To find where the strain normal to the plane of PtGe2 (Pnnm) equals 3.56 % within 0.30 %, we vary the biaxial strain in the (001) plane and calculate each setting with PBEsol in Quantum ESPRESSO 7.5. We compute this quantity only at -2, -1, +1 and +2 %.

The search begins at −1 %, which yields 1.44 %.

The value so far is too low. Since a crystal that is stretched in a plane usually gets thinner across it, the next run uses −2 %, which gives 3.37 %. With this value inside the tolerance around the target of 3.56 %, the search concludes.